## Crystals of space group Pm screened by density

Here the question is which of 11 crystals of space group Pm reaches a density of 3.781 g/cm³, give or take 0.400 g/cm³. The density is computed for one candidate at a time, with LDA in Quantum ESPRESSO 7.5.

The following table lists the candidates together with their known mean atomic mass.

| candidate | mean atomic mass (u) |
|---|---|
| ScAl2GaP4 | 36.57 |
| FeCo2NiB4 | 34.46 |
| ZrTi3O8 | 30.23 |
| Si2GeN4 | 26.40 |
| Cu3Ag2PdSn2 | 93.78 |
| GaAl3N4 | 25.84 |
| Ga3InAs3P | 72.47 |
| Ta2W3C2N3 | 97.95 |
| TiNi2PtSi4 | 59.08 |
| Nb2W3C2N3 | 80.34 |
| V2W3C2N3 | 71.94 |

We can use a trend from earlier results for crystals of space group Pm: those with a higher mean atomic mass mostly show a higher density.

We start with FeCo2NiB4, which gives 7.725 g/cm³.

This is too high, so we move to a crystal with a lower mean atomic mass: GaAl3N4, with 25.84 u. It gives 4.099 g/cm³.

This crystal therefore meets the target of 3.781 g/cm³, and the search is complete.